A band gap of 1.6 eV, within 0.1 eV, is the target for a search among 10 crystals of four elements. Each candidate is calculated in turn with BLYP in SIESTA. Before these calculations, the structures were relaxed with r2SCAN.

Values of mean atomic mass, already known, are tabulated for the candidates below.

| candidate | structure | mean atomic mass (u) |
|---|---|---|
| Al2In3AsN4 | R3m | 53 |
| Na2TaNbO6 | Fm-3m | 42 |
| Zr2SiGeO8 | Cm | 34 |
| Zr2WMo3N6 | Cm | 62 |
| CsLaSn2O6 | P4/mmm | 61 |
| HfTiNbN3 | P3m1 | 60 |
| AlGaAsP | Pmm2 | 51 |
| ZnIn2SnSb4 | Pmm2 | 113 |
| SrAgSCl | P4/nmm | 66 |
| LaYSc2O6 | R32 | 41 |

The choice is guided by earlier results for crystals of four elements, in which a higher mean atomic mass mostly came with a smaller band gap.

1. The band gap of Na2TaNbO6, taken first, comes out as 1.9 eV.
2. With the result too high, AlGaAsP is calculated next, as its mean atomic mass of 51 u is higher. The value obtained is 1.7 eV.

This is the crystal that was looked for. The search is concluded after two runs.